Which biaxial strain in the (010) plane gives SnSiO4 (Cmmm) the minimum direct gap we want?

The task is to find the biaxial strain in the (010) plane at which SnSiO4 (Cmmm) has a minimum direct gap of 2.33 eV, within 0.04 eV. I use revTPSS in VASP 6.6.1 for the calculations. Runs are available at -1.2, 0, +1.2 and +2.4 % and at no other setting.

I start at 0 % and get 2.04 eV. This is too low, and one run does not tell me which way to go. So I make a second run at -1.2 %, which gives 2.33 eV. This meets the target of 2.33 eV within the tolerance, and the search stops.